Adjusting biaxial strain in the (001) plane to reach a target mean nearest-neighbour distance in TaC (rock salt)

At which biaxial strain in the (001) plane does TaC (rock salt) have a mean nearest-neighbour distance of 2.20 Å, to within 0.01 Å? Calculations with PET-OMAD-S in UPET are used to answer this. At present, the calculations can be carried out at -2.4, -1.6, -0.8 and 0 % only.

At 0 %, the first result is 2.22 Å.

The value so far is too high. Because stretching a crystal usually moves its atoms apart, the next run uses −1.6 %, which gives 2.18 Å.

Next, −0.8 % is chosen as the setting nearest to −0.80 %, where a straight line through the last two runs meets the target. It gives 2.20 Å.

The search is complete after three runs, since the value meets the tolerance.